We seek the biaxial strain in the (100) plane at which MnRuP2 (P2_1/m) attains a volume per atom of 11.66 Å³, within 0.03 Å³, using PBEsol calculations in GPAW 26.7.0. Calculations are, however, available only at -4.5, -3, -1.5 and 0 %, so the answer must be drawn from these settings alone.

The calculation at 0 % returns 12.11 Å³. Because stretching a crystal usually gives it more volume, a value that is too high indicates which side of the range to explore. The next run, at −3 %, yields 11.68 Å³. As this is within the tolerance of the target, the search is complete, having required two runs in all.